Calculations with PBEsol, performed in GPAW 26.7.0, are used to determine the biaxial strain in the (100) plane at which Si7Ge9 (Pm) attains an in-plane stress of 2.0 GPa, within 0.4 GPa. No settings other than -2.4, -1.2, +1.2 and +2.4 % are accessible to calculation.

A first calculation at −1.2 % gives a value of −2.2 GPa.
At this stage the result was too low. It is known that more stretching needs more tensile stress. Accordingly, the search moved to +1.2 %, where the calculated value was 2.1 GPa.
This result lies within the tolerance, and the search ended.
Interpolation between the runs places exactly 2.0 GPa at about +1.14 %.